The aim is to find which of 10 crystals of two elements has a band gap of 0.90 eV, within 0.10 eV, calculating one candidate at a time with WC in GPAW. Before these calculations, all structures were relaxed with PBEsol.

Each candidate comes with a known mean atomic mass, listed here.

| candidate | structure | mean atomic mass (u) |
|---|---|---|
| ScCu | CsCl type | 54.3 |
| TiO2 | Pnma | 26.6 |
| TiO2 | P4_12_12 | 26.6 |
| ZnO | rock salt | 40.7 |
| MnZn | CsCl type | 60.2 |
| Ga3Co | P4/mmm | 67.0 |
| Al4Ir15 | P4/mmm | 157.4 |
| SnO2 | rutile | 50.2 |
| WS3 | P4/nmm | 70.0 |
| SiSn | P6_3mc | 73.4 |

For crystals of two elements, earlier results indicate that band gap mostly falls where mean atomic mass is higher. The search uses this to pick candidates. For the first candidate, TiO2 (P4_12_12), the band gap comes out at 3.32 eV. Since the result is above the target, SiSn is chosen next for its higher mean atomic mass of 73.4 u. Its result is 0.32 eV. Next, Ga3Co is chosen, since its mean atomic mass of 67.0 u lies nearest to the 64.4 u given by a straight line through the last two results. It gives 0.00 eV. Contrary to the rule of thumb, the value for Ga3Co lies further off, so mean atomic mass does not settle everything. The search goes on from here. Since the result is too low, ZnO is chosen next for its lower mean atomic mass of 40.7 u, and it gives 0.86 eV. Here the result is within the tolerance around the target 0.90 eV, so this is the crystal sought.